**Which pressure gives NbCrN2 (R-3m) the wanted Fermi velocity**

This entry records a search over pressure for NbCrN2 (R-3m). The target is a Fermi velocity of 5.377 ×10⁵ m/s, within 0.020 ×10⁵ m/s, and each run is a PBEsol calculation in Quantum ESPRESSO. The available runs cover 0, 5, 10, 15 and 20 GPa and nothing in between.

Starting at 0 GPa, I obtain 4.883 ×10⁵ m/s. My first run used a setting at one end of the available range, and the value came out too low. That left only the settings on one side. I ran 5 GPa next, and it gave 5.028 ×10⁵ m/s. A straight line through the last two runs reaches the target at about 17.0 GPa. The nearest setting available is 15 GPa, which gives 5.272 ×10⁵ m/s. A linear estimate gives about 19.3 GPa. The nearest available setting is 20 GPa, and there the value is 5.371 ×10⁵ m/s. This result meets the target within the tolerance, and four runs were enough.